The Young's modulus of crystals that contain lead and the search for a match

Among 10 crystals that contain lead, we seek one whose Young's modulus is 185.85 GPa, within 7.00 GPa. Calculations with PBE in the unnamed plane-wave code check the candidates one at a time.

The volume per atom of every candidate is already known from earlier calculations. Here they are.

```
candidate	structure	volume per atom (Å³)
Ge3PbTeSe3	Cm	28.132
CaZr2PbO6	Cmmm	13.984
ZrTi2Pb3O9	Cmm2	14.311
Sr2TiPbO6	P4/mmm	13.953
La2Pb	P6_3/mmc	33.334
MgSnPb4Te6	P-3m1	33.540
Pb2BrClF2	P4mm	22.442
HfAl2PbO6	P4/mmm	10.430
Pb4TeSe3	R3m	31.975
Si2SnPb5	P3m1	36.397
```

A rule of thumb guides the next pick. In earlier results for crystals that contain lead, those with a larger volume per atom mostly have a lower Young's modulus.

First up is Pb4TeSe3, with a Young's modulus of 35.09 GPa. Too low. ZrTi2Pb3O9 has a smaller volume per atom, namely 14.311 Å³, so it comes next. It gives 81.56 GPa. To bring the value up, we need a smaller volume per atom. HfAl2PbO6 has 10.430 Å³ and gives 293.19 GPa. A linear estimate puts the ideal volume per atom at about 12.398 Å³. Among those left, Sr2TiPbO6 is nearest with 13.953 Å³. It gives 190.71 GPa. That matches the target of 185.85 GPa. The search ends here, after four runs.